Among 10 crystals of four elements, we search for a formation energy of −2.36 eV/atom, with a tolerance of 0.10 eV/atom. The formation energy is calculated for one candidate after another, with PBE in CP2K. The table below lists the volume per atom of each candidate. These values come from earlier calculations.

| candidate | structure | volume per atom (Å³) |
|---|---|---|
| Cs2LiGaI6 | P4/mmm | 42.66 |
| KLuHf2Se6 | Amm2 | 28.87 |
| Al2SiGeO7 | Cm | 10.80 |
| SrCaNb2O6 | P4/mmm | 13.36 |
| Ba2SrZr3O9 | Cmmm | 15.12 |
| Si2GePb3C6 | P31m | 15.00 |
| LaTiBi2O6 | P3m1 | 15.00 |
| Ba3Sn2B6O16 | P-1 | 13.08 |
| AlGa3In2Sb6 | Pmm2 | 32.52 |
| SrCaTi2O6 | Pmm2 | 12.29 |

For crystals of four elements, earlier results show that the volume per atom and the formation energy mostly rise together. So a larger volume per atom points to a higher formation energy. I chose candidates with this in mind.

For Si2GePb3C6, the first candidate, we get 0.95 eV/atom. The value is too high, so the next crystal needs a smaller volume per atom. We try Al2SiGeO7 (10.80 Å³) and get −2.45 eV/atom. That matches the target of −2.36 eV/atom within the tolerance. The search ends with this crystal.